Here there are 9 crystals that contain titanium, and the goal is the one whose effective hole mass comes to 0.72 mₑ, within 0.07 mₑ. Each candidate is calculated separately with r2SCAN, using Quantum ESPRESSO 7.5. Before any of this, the structures had been relaxed with a different method, PBE.

Each candidate's band gap is already known from earlier calculations, and the table below lists them:

```
candidate          band gap (eV)
TiSiC2 (P3m1)              0.792
ZrTiS4 (P4/nbm)            0.562
ZrHfTi2S8 (Cmm2)           0.337
TiSiO4 (Cmmm)              1.558
TiO2 (rutile)              2.312
Ba2SrTi3O9 (P4mm)          2.325
ZrTi3O8 (P1)               3.112
ZrHfTi2O8 (Cmm2)           2.781
TiSiS4 (P2)                1.266
```

Earlier results for crystals that contain titanium show that a larger band gap mostly goes with a larger effective hole mass, and we use that to pick the next candidate.

1. First up is ZrHfTi2S8, which gives 0.32 mₑ.
2. The value is too low. The next choice is therefore TiSiC2, which has a larger band gap of 0.792 eV, and its result is 0.72 mₑ.

With that result, close to 0.72 mₑ, this crystal is the one the search was looking for.